**Which of the crystals of space group Pnma has the wanted linear thermal expansion coefficient at 300 K**

The aim was to find, among 8 crystals of space group Pnma, one whose linear thermal expansion coefficient at 300 K is 25.6 ×10⁻⁶/K to within 0.7 ×10⁻⁶/K, calculating candidates one after another with PBEsol in VASP.

The table below lists the shear modulus of each candidate, as known from earlier calculations.

<table>
<tr><th>candidate</th><th>shear modulus (GPa)</th></tr>
<tr><td>ZrMoSi</td><td>106</td></tr>
<tr><td>CaH2</td><td>35</td></tr>
<tr><td>PbCl2</td><td>10</td></tr>
<tr><td>TaPtSi</td><td>83</td></tr>
<tr><td>LaSi</td><td>42</td></tr>
<tr><td>HfPdSi</td><td>102</td></tr>
<tr><td>NbPtSi</td><td>94</td></tr>
<tr><td>TlAgSe</td><td>14</td></tr>
</table>

Since crystals of space group Pnma with a higher shear modulus have mostly shown a smaller linear thermal expansion coefficient at 300 K in earlier results, the candidates are chosen with this in mind.

1. For ZrMoSi, the first candidate, the linear thermal expansion coefficient at 300 K is 6.1 ×10⁻⁶/K.
2. Since the result is too low, we chose PbCl2, whose shear modulus is lower at 10 GPa, and obtained 26.1 ×10⁻⁶/K.

The result falls within the tolerance, so this is the crystal the search was looking for.